The aim here is to find the biaxial strain in the (111) plane at which AlAs (zinc blende) has a maximum zone-centre phonon frequency without LO shift of 363.4 cm⁻¹, give or take 1.0 cm⁻¹. Each run uses PBEsol+D4 in the unnamed plane-wave code. The available settings are limited to -2, -1, 0, +1 and +2 %.

The search opens with a run at 0 %. The result is 360.1 cm⁻¹.

That is below the target, and a single run does not show which way to move, so a second run is made at +1 %. It gives 356.3 cm⁻¹.

By a linear estimate from the last two points, the target sits at about -0.9 %. The run at -1 %, the closest available, gives 366.8 cm⁻¹.

No setting hits the target. -1 % and 0 % are neighbouring settings whose results bracket 363.4 cm⁻¹, but neither is within tolerance. The closer one is 0 %, at 360.1 cm⁻¹, and a straight line between the two results crosses 363.4 cm⁻¹ at about -0.5 %.

Below is a summary of all runs, in the same order in which they were carried out.

| strain (%) | max. phonon at Γ, no LO shift (cm⁻¹) |
|---|---|
| 0 | 360.1 |
| 1 | 356.3 |
| -1 | 366.8 |